Among 15 point defects in crystals that contain cadmium, the task is to identify a crystal whose maximum gap near the Fermi level equals 0.8 eV within 0.1 eV. Each candidate in turn is calculated with PBEsol in Quantum ESPRESSO 7.5.

Earlier calculations give the change in volume per atom for each candidate, as shown in the following table.

```
candidate,crystal structure,defect,change in volume (%)
Cd2HgS3,I-4m2,"Au-doped, cell of 30 atoms",-1.102
CdSe,wurtzite,"As-doped, cell of 36 atoms",-0.154
ZnCdSn2O6,R3,"Ga-doped, cell of 40 atoms",-1.484
ZnIn4CdO8,F-43m,"N-doped, cell of 28 atoms",0.298
Cd6SeS5,Cm,"Te-doped, cell of 24 atoms",2.788
SrCdF4,R-3m,"S-doped, cell of 24 atoms",11.162
Cd5Se2S3,I-4m2,20% Ag,-2.300
Cd4Te3Se,R3m,6.25% In,1.128
ZnCdC2O6,R-3,12.5% Ga,2.817
LiCd5O3F5,R3m,"In-doped, cell of 28 atoms",-0.767
CdS,R3m,"Au-doped, −0.75% biaxial strain in the (111) plane, cell of 32 atoms",-0.506
CaCd2C3N6,C2/m,16.7% O,8.145
ZnCd2Te2Se,Imm2,"Mg-doped, cell of 30 atoms",1.052
MgCd3O4,P-43m,16.7% Y,1.769
MgZn2CdO4,Pm,25% In,4.771
```

The choice was guided by a trend seen in earlier results for point defects in crystals that contain cadmium, namely that a larger change in volume per atom mostly comes with a larger maximum gap near the Fermi level.

The search begins with Mg-doped ZnCd2Te2Se, for which the calculation gives 0.6 eV.

The value falls short of the target, and the search therefore moves to a larger change in volume per atom. For MgCd3O4 with 16.7% Y, with a change in volume per atom of 1.769 %, the result is 0.5 eV.

The calculation for MgCd3O4 with 16.7% Y departs from the expected trend and moves away from the target. This indicates that other factors besides the change in volume per atom play a part. The search continues with the remaining candidates. Since the result lies below the target, the next candidate should have a larger change in volume per atom. This is ZnCdC2O6 with 12.5% Ga, with 2.817 %, and its calculation gives 2.9 eV.

Since the result lies above the target, the next candidate should have a smaller change in volume per atom. This is Te-doped Cd6SeS5, with 2.788 %, and its calculation gives 0.8 eV.

Since this lies within the tolerance, the crystal in question is the one sought, and the search stops after four runs.